## Finding a crystal with a target volume per atom among crystals that contain lutetium

Suppose we need a volume per atom of 26.69 Å³, within 0.80 Å³, and have 13 crystals that contain lutetium to choose from. Using PBE in the unnamed code, we calculate the volume per atom of one candidate after another.

The mean atomic mass of every candidate is already known:

| candidate | mean atomic mass (u) |
|---|---|
| Lu2SiBr2 (P4mm) | 107.57 |
| LuAg3O3 (P3m1) | 78.08 |
| LuAuC6 (Pm-3m) | 55.50 |
| Lu2Al (antifluorite) | 125.64 |
| LuScN2 (P4mm) | 61.98 |
| Lu2Se3 (P-3m1) | 117.37 |
| LuH4 (Im-3m) | 35.80 |
| LuBeSi4 (F-43m) | 49.39 |
| Lu4ZrO (I4/mmm) | 134.52 |
| Lu2Si2O (P4/mmm) | 84.42 |
| LuTlAu4 (P4/mmm) | 194.54 |
| LuSc (WC type) | 109.96 |
| Lu6ReO12 (R-3) | 75.16 |

We can use a trend from earlier results: in crystals that contain lutetium, a higher mean atomic mass usually comes with a larger volume per atom. First comes LuScN2: 15.93 Å³. This lies below the target. A crystal with a higher mean atomic mass comes next, namely LuSc (109.96 u), and the result is 26.85 Å³. This is the crystal we were looking for.